For LuScSi2O7 (C2), the shear strain between [010] and [001] is sought that gives an effective electron mass of 2.175 mₑ to within 0.007 mₑ. Each setting is evaluated with PBEsol in the unnamed code. Calculations are available only at 0, +1.8, +3.6 and +5.4 %, so the question can be answered only for these settings.

Starting at 0 %, the calculation returns 2.030 mₑ. Because the opening run at the extreme end of the range already produced a value below the target, the search could move in one direction only. At +1.8 % the result was 2.044 mₑ. Since the last step did not go far enough, the setting is moved further in the same direction, to +3.6 %, where the result is 2.092 mₑ. According to a linear estimate from the last two runs, the target lies at about +6.7 %. A run at the nearest available setting, +5.4 %, gives 2.177 mₑ. That value is acceptable, and the search is complete.

A complete record of the runs, in the order they were made, is given below.

```
strain (%)  electron mass (mₑ)
0                        2.030
1.8                      2.044
3.6                      2.092
5.4                      2.177
```